### Selection by longitudinal speed of sound among crystals that contain gallium

Among 11 crystals that contain gallium, one with a longitudinal speed of sound of 2.3 km/s, within 0.1 km/s, is sought. The longitudinal speed of sound is calculated for one candidate at a time at the MACE-MPA-0 level with MACE 0.3.16.

Earlier calculations provide the mean nearest-neighbour distance of every candidate, and these values are collected below.

| candidate | structure | mean nearest-neighbour distance (Å) |
|---|---|---|
| AlGa4Sb5 | I-4 | 2.682 |
| GaPb2 | I4/mmm | 3.216 |
| La2ScGaO6 | P4/mmm | 2.128 |
| ScGa5N6 | Cm | 1.966 |
| Zn2Al3GaO8 | R-3m | 1.948 |
| Al4GaSb2As3 | I-4m2 | 2.538 |
| GaIn2As2P | Imm2 | 2.513 |
| Ga2Ru | Fddd | 2.581 |
| GaPt3 | Cu3Au type | 2.788 |
| Ga2FeAg | Amm2 | 2.603 |
| MgAlGa3CdSe8 | R3m | 2.590 |

Earlier results for crystals that contain gallium show that a larger mean nearest-neighbour distance mostly goes with a lower longitudinal speed of sound, and this trend is used to guide the choice of candidates.

For GaPt3, chosen as the starting candidate, the longitudinal speed of sound is found to be 4.1 km/s.

A larger mean nearest-neighbour distance is sought next because the value is too high, and GaPb2, with a mean nearest-neighbour distance of 3.216 Å, gives 2.3 km/s.

This result is within the tolerance, so this crystal was identified as the one sought.